**Finding the strain along [0001] under uniaxial stress at which Ga2AsP (R3m) attains a chosen mean nearest-neighbour distance**

Using PBE in Quantum ESPRESSO, I searched for the strain along [0001] under uniaxial stress at which the calculated mean nearest-neighbour distance of Ga2AsP (R3m) equals 2.4265 Å to within 0.0010 Å. Calculations can be carried out only at the following settings: 0, +0.8, +1.6 and +2.4 %.

The initial calculation at 0 % resulted in 2.4105 Å.

Given that stretching a crystal usually moves its atoms apart, and that the value so far was too low, the appropriate next setting was +0.8 %. At this setting I found 2.4169 Å.

The value moved toward the target without reaching it. I therefore continued to +1.6 % and obtained 2.4236 Å.

The result approached the target but did not reach it. Going on to +2.4 % gave 2.4307 Å.

For the adjacent settings +1.6 % and +2.4 %, the results enclose 2.4265 Å but remain outside the tolerance. I found the closest agreement for +1.6 %, with 2.4236 Å. Linear interpolation between +1.6 % and +2.4 % suggests that the target corresponds to about +1.93 %.